At what strain along [100] under uniaxial stress is the band gap of Cs2Sn4Br5Cl5 (Cm) equal to 3.864 eV, within 0.007 eV? HSE06@PBE calculations in GPAW 26.7.0 give the answer. Before these calculations, each structure was relaxed with PBE. Calculations can be done at -2.4, -1.2, 0, +1.2 and +2.4 % and at no other setting.

First run: 0 %, result 3.800 eV.

This falls short of the target. To find the direction, a second run is made at +1.2 %. The result is 3.842 eV.

The direction holds, so the next run continues to +2.4 %. It gives 3.877 eV.

No available setting reaches 3.864 eV within the tolerance. The results for +1.2 % and +2.4 %, which are neighbours, enclose it. Of these, +2.4 % is closer, giving 3.877 eV. Drawing a straight line between them, the target is met near +2.0 %.